Using r2SCAN in the unnamed code, we go through 10 crystals that contain tantalum one at a time, looking for a volume per atom of 16.614 Å³ within 0.200 Å³. We start from the known mean atomic mass of each candidate:

| candidate | structure | mean atomic mass (u) |
|---|---|---|
| TaNb3P2N2 | Pm | 69 |
| TaPt6Mo | P-6m2 | 181 |
| Ta2NbN3 | P-6m2 | 83 |
| Ti2TaNbC4 | P4/mmm | 52 |
| ZrTaCN | R3m | 75 |
| TaNbGe2 | P-6m2 | 105 |
| TiTaNb2O8 | Cm | 45 |
| HfTaAlC | P-6m2 | 100 |
| Ta3WMo2 | P4/mmm | 153 |
| TaNb4CN4 | P3m1 | 62 |

For crystals that contain tantalum, earlier results suggest a simple rule: a higher mean atomic mass mostly means a larger volume per atom. We follow it here.

We begin with Ta2NbN3, which gives 10.800 Å³. That is too low, so next we take a crystal with a higher mean atomic mass: Ta3WMo2, whose mean atomic mass is 153 u. It gives 16.686 Å³. That does it: Ta3WMo2 gives 16.686 Å³, within tolerance, after two runs.